The task in this exercise is to find the pressure that brings the density of TlGe2AsN4 (I-4) to 7.47 g/cm³, to within 0.04 g/cm³, using LDA as implemented in SIESTA. Calculations are available only at the following settings: 0, 2, 4 and 8 GPa.

The first run, at 0 GPa, gives 7.31 g/cm³.

So far the result is too low. We know that pressure raises the density. Following that, the next run uses 4 GPa and yields 7.63 g/cm³.

Fitting a straight line to the last two results puts the target at roughly 2.0 GPa. Running at 2 GPa, the nearest setting, gives 7.46 g/cm³.

Since this result is within the tolerance of the target, no further run is needed.